Can one of 9 crystals that contain aluminium reach a formation energy of -2.539 eV/atom? A match within 0.100 eV/atom counts. We test candidates one after another with SevenNet-0, run in SevenNet 0.13.0.

Past calculations have worked out the mean nearest-neighbour distance for each of these crystals. The table below collects them.

```
candidate   structure  mean nearest-neighbour distance (Å)
TiTaNbAl9        Fmm2                                2.701
LuTiAl2O6      P4/mmm                                1.967
Al5Cu3Ag2        C2/m                                2.505
Al2NiPd        P2_1/m                                2.470
Al5Ni4Cu         C2/m                                2.411
ScAl2GaAs4     P4/mmm                                2.672
TiAlCoCu         P4mm                                2.518
Al5Ga            C2/m                                2.831
Al2SeS         Pmn2_1                                2.371
```

For crystals that contain aluminium, earlier results point one way. When the mean nearest-neighbour distance is larger, the formation energy is mostly higher too. That helps decide which candidate to try. First up is ScAl2GaAs4, with a formation energy of -0.470 eV/atom. That is too high. So the next crystal should have a smaller mean nearest-neighbour distance. We pick LuTiAl2O6, with 1.967 Å. It gives -2.740 eV/atom. To bring the value up, we need a larger mean nearest-neighbour distance. Al2SeS has 2.371 Å and gives -0.699 eV/atom. So the search comes up empty. The wanted mean nearest-neighbour distance should sit between 1.967 Å and 2.371 Å. That follows from the results so far and from the rule that guided the search. But none of the remaining candidates lies in that range. The closest was LuTiAl2O6, with -2.740 eV/atom.